This page tracks a search: what biaxial strain in the (001) plane brings the in-plane stress of GaInAs2 (P-4m2) to 0.9 GPa, to within 0.1 GPa? The calculations use PBEsol in VASP. We can run the calculations only at -1, -0.5, +0.5 and +1 %.

We start at +0.5 % and get 0.4 GPa. So far the result is too low. We know that more stretching needs more tensile stress, so the next run uses +1 % and gives 0.9 GPa. This meets the target of 0.9 GPa within the tolerance, which ends the search after two runs.